This search looks for the strain along [001] under uniaxial stress that brings the transverse strain of InCo2Sb (P2_1) to −0.230 %, to within 0.050 %, using r2SCAN in VASP. Runs are available at -1.5, -0.75, +0.75 and +1.5 % and at no other settings.

The first run, at −0.75 %, gives 0.257 %. So far the result is too high. Physics offers a guide here: a crystal that is stretched in one direction usually shrinks across it. Following that hint, the next run uses +0.75 % and yields −0.245 %. This is within the tolerance of the target value, so no further runs are needed. An interpolation between the runs puts the point of exactly −0.230 % at roughly +0.705 %.